Among 9 films that contain thallium, a crystal is sought whose surface energy equals 0.06 J/m² to within 0.01 J/m². Candidates are calculated one after the other with PBE in Quantum ESPRESSO.

Values of the mean nearest-neighbour distance, known from earlier calculations, are tabulated below for all candidates.

| candidate | crystal structure | film | mean nearest-neighbour distance (Å) |
|---|---|---|---|
| Tl2Au(101) | I4/mcm | 4.5 Å | 2.846 |
| TlBi(110) | zinc blende | 7.4 Å | 3.017 |
| VTlC2(11-20) | R3m | 5.2 Å | 1.963 |
| TlCl(001) | rock salt | 13.1 Å | 3.038 |
| Cs2TlFeF6(110) | Fm-3m | 6.6 Å | 2.223 |
| TaTlS3(010) | Pnma | 5.3 Å | 2.392 |
| CsTlICl(110) | P4mm | 3.5 Å | 3.181 |
| TlBr(001) | rock salt | 13.5 Å | 3.204 |
| CsTlI2(10-10) | P-3m1 | 13.5 Å | 3.551 |

Within films that contain thallium, earlier results show a lower surface energy mostly accompanying a larger mean nearest-neighbour distance, which guides the selection.

1. The search begins with TaTlS3(010), which gives 0.29 J/m².
2. The result lies above the target. Moving to a larger mean nearest-neighbour distance, the next candidate is TlBi(110), at 3.017 Å, and it gives 0.20 J/m².
3. Since the value is too high, a candidate with a larger mean nearest-neighbour distance follows, namely TlBr(001) with 3.204 Å. The calculation gives 0.06 J/m².

This crystal is therefore the one sought, and the search ends.